The goal is to find, among 9 crystals of space group I-4 that contain selenium, one with a maximum zone-centre phonon frequency without LO shift of 248.4 cm⁻¹ ± 7.0 cm⁻¹. Each candidate is calculated with PET-MAD-S 1.6 in UPET 0.3.1. The mean atomic mass is available for each candidate beforehand:

```
candidate	mean atomic mass (u)
Cu2GePbSe4	90.35
Au2GePbSe4	123.71
AlGaHgSe4	87.60
Ag2GePbSe4	101.43
Cd5Te4Se	115.14
In2HgSe4	106.59
La4ZnHgSe8	103.81
Li2GePbSe4	76.20
CdCu2SiSe4	72.93
```

For crystals of space group I-4 that contain selenium, earlier results link a higher mean atomic mass to a lower maximum zone-centre phonon frequency without LO shift in most cases. This trend guides which candidate is tried next.

First, Cd5Te4Se is calculated, giving a maximum zone-centre phonon frequency without LO shift of 165.0 cm⁻¹. The result is below the target. We move to a lower mean atomic mass and try Ag2GePbSe4 (101.43 u), which gives 246.5 cm⁻¹. This crystal meets the target of 248.4 cm⁻¹ within tolerance, so the search stops.